Using UPET with PET-OMAD-S, we locate the pressure at which Ga2In3BN6 (P3m1) reaches a density of 6.675 g/cm³ to within 0.010 g/cm³. The available settings are limited to 0, 2.5, 5 and 7.5 GPa.

At 0 GPa, the first calculation yields 6.391 g/cm³.

The current value is too low. Since pressure raises the density, the next run uses 2.5 GPa and gives 6.492 g/cm³.

From a straight line through the two most recent runs, the target lies at roughly 7.0 GPa. At 7.5 GPa, the closest available setting, we find 6.678 g/cm³.

This value is within the tolerance, which ends the search.